Search over biaxial strain in its plane for Sb2S3 (single layer). Goal: band gap = 0.71 eV within 0.01 eV. Runs: PBEsol+D3, SIESTA. Runs are available only at -1, -0.5, 0, +0.5 and +1 %.

The first calculation, at -1 %, gives 0.82 eV. Result of the first run is above the target. That run already sat at the limit of the range, so the search can only move one way. -0.5 % gives 0.76 eV. Estimate by straight line: -0.08 %. Next run at 0 %: 0.71 eV. That meets the tolerance. No further runs needed.